### Thickness of a film with (11-20) faces as a route to a target mean nearest-neighbour distance in TaWMo (P3m1)

At which thickness of a film with (11-20) faces does the mean nearest-neighbour distance of TaWMo (P3m1) reach 2.733 Å, within 0.001 Å? Calculations with EAM in LAMMPS answer this. Runs could be performed at 4.5, 6.8, 9.1 and 11.3 Å and at no other settings.

A first calculation at 6.8 Å gives 2.726 Å.

Since the value is too low and a single run gives no direction, a second one follows at 9.1 Å, yielding 2.729 Å.

Further along, at 11.3 Å, the value becomes 2.733 Å, the previous step having been too short.

That result is within the tolerance, and no further runs were needed.